One candidate at a time, GFN1-xTB calculations in tblite give the transverse speed of sound of 8 crystals that contain arsenic, until one reaches 2.28 km/s within 0.03 km/s.

The following table lists the mean nearest-neighbour distance for each candidate, taken from earlier calculations.

| candidate | structure | mean nearest-neighbour distance (Å) |
|---|---|---|
| Al5As2P3 | C2 | 2.3883 |
| In3AsP2 | C222_1 | 2.5901 |
| AlGa5As5N | Pm | 2.3382 |
| Al4GaInAs2P4 | C2 | 2.4112 |
| Al6As3P2N | P31m | 2.2230 |
| Al3As2P | Cm | 2.3862 |
| Al4As3P | Pm | 2.3897 |
| Ga4SbAs3 | Pmm2 | 2.5177 |

Earlier results for crystals that contain arsenic show that those with a larger mean nearest-neighbour distance mostly have a lower transverse speed of sound. The search uses this to choose the next candidate.

For AlGa5As5N, the first candidate, the result is 2.47 km/s. The result is too high, so the next candidate has a larger mean nearest-neighbour distance: Al3As2P, with 2.3862 Å. It gives 3.07 km/s. Contrary to the rule of thumb, Al3As2P lies further from the target, which shows that mean nearest-neighbour distance alone does not decide. The search goes on. To lower the result, the search moves to a larger mean nearest-neighbour distance, choosing In3AsP2 (2.5901 Å). Its result is 2.07 km/s. The linear estimate from the last two results is a mean nearest-neighbour distance of about 2.5473 Å. The closest remaining candidate is Ga4SbAs3, with 2.5177 Å. It gives 2.29 km/s. That is within the tolerance, which ends the search with this crystal.